Which strain along [100] under uniaxial stress brings the density of HfTi5N6 (C2/m) to 7.52 g/cm³, within 0.01 g/cm³, was established by successive GFN1-xTB calculations with tblite. Only the settings -1.6, -0.8, 0, +0.8 and +1.6 % can be examined, as the runs are restricted to these values.

The value obtained at 0 %, the starting point, is 7.49 g/cm³.

It is known that stretching a crystal usually lowers its density. As the result so far was too low, the search continued with -1.6 %, yielding 7.54 g/cm³.

A linear estimate based on the two most recent runs places the target near -0.96 %, so the next calculation is made at -0.8 %, the closest available setting. It yields 7.52 g/cm³.

That result falls within the tolerance, which brought the search to an end.

A summary of every run described above, listed in chronological order, is provided in the table below.

```
strain (%)  density (g/cm³)
0                      7.49
-1.6                   7.54
-0.8                   7.52
```